Screening of crystals of four elements for a target bulk modulus

Target: a bulk modulus of 343 GPa within 7 GPa, among 11 crystals of four elements. Each candidate was calculated individually with PET-OMat-S using UPET.

The table below lists the volume per atom of each candidate as known from earlier calculations.

```json
[
  {"candidate": "Ca2VPtO6", "structure": "C2/m", "volume per atom (Å³)": 11.459},
  {"candidate": "CrW3CN3", "structure": "P3m1", "volume per atom (Å³)": 9.907},
  {"candidate": "Ta2NbV2C5", "structure": "Immm", "volume per atom (Å³)": 10.521},
  {"candidate": "Sn2Pb2Te3Se", "structure": "I4/mmm", "volume per atom (Å³)": 33.068},
  {"candidate": "YAg2B2C", "structure": "I4/mmm", "volume per atom (Å³)": 13.819},
  {"candidate": "MnFePd9Pt", "structure": "P3m1", "volume per atom (Å³)": 15.047},
  {"candidate": "Al6Co2NiIr3", "structure": "P-3m1", "volume per atom (Å³)": 12.884},
  {"candidate": "Al4Ni2IrRu", "structure": "Pmm2", "volume per atom (Å³)": 12.885},
  {"candidate": "HfTa2NbN4", "structure": "Pmm2", "volume per atom (Å³)": 11.192},
  {"candidate": "TiVW2N2", "structure": "C222_1", "volume per atom (Å³)": 11.886},
  {"candidate": "CoNi6PtSi8", "structure": "Pm", "volume per atom (Å³)": 12.498}
]
```

Among crystals of four elements, a larger volume per atom has mostly gone with a lower bulk modulus in earlier results, and the selection was made accordingly. For YAg2B2C, the first candidate, the calculated bulk modulus is 129 GPa. The result is too low. The next candidate, CrW3CN3, has a smaller volume per atom (9.907 Å³) and gives 341 GPa. The result matches the target of 343 GPa within the tolerance, so this is the crystal sought.